# The pressure that gives Sr2Cl2O (Cmmm) a chosen band gap

At which pressure does the band gap of Sr2Cl2O (Cmmm) come to 5.036 eV, within 0.008 eV? Calculations with HSE06@PBE in GPAW 26.7.0 answer this. A separate method, r2SCAN, supplies the relaxed crystal structures used here. Only the settings 0, 1.5, 3 and 6 GPa are available for this search.

The initial setting is 6 GPa, and the result is 4.920 eV. The first result, from a setting at the end of the range, lies below the target. The remaining settings all lie on one side, and the search picks 3 GPa from them. This run returns 5.015 eV.

Continuing the same way, the search tries 0 GPa, which yields 5.071 eV. By a linear estimate from the last two runs, the target lies at about 1.9 GPa. At the nearest setting, 1.5 GPa, the result is 5.053 eV. Between the neighbouring settings 1.5 GPa and 3 GPa the result passes 5.036 eV, yet neither setting reaches the tolerance. The search reports 1.5 GPa as the closest, with 5.053 eV, and estimates from a straight line that the target lies at about 2.2 GPa.

The table that follows collects the runs described above in chronological order.

```
pressure (GPa)  band gap (eV)
6                       4.920
3                       5.015
0                       5.071
1.5                     5.053
```